The aim here is to find at which biaxial strain in the (001) plane the maximum atomic spin moment of Fe3Ni (C2/m) comes to 1.946 μB, within 0.008 μB. I answer this with LDA calculations in VASP. For the geometries, I used structures relaxed beforehand with a different method, PBEsol. Calculations can be carried out only at the following settings: -1.6, -0.8, 0, +0.8 and +1.6 %.

The initial calculation at +0.8 % resulted in 2.068 μB. With the result above the target and no direction yet known, I tried -0.8 % next, which gave 1.961 μB. The result approached the target but did not reach it. Going on to -1.6 % gave 1.920 μB. Neither -1.6 % nor -0.8 % brought the result within the tolerance, although these adjacent settings bracket the target of 1.946 μB. The best of the two is -0.8 %, at 1.961 μB. By linear interpolation, the target would be met at approximately -1.09 %.

The table below lists all the runs described above in the order in which I carried them out.

```
strain (%)  max. spin moment of an atom (μB)
0.8                                    2.068
-0.8                                   1.961
-1.6                                   1.920
```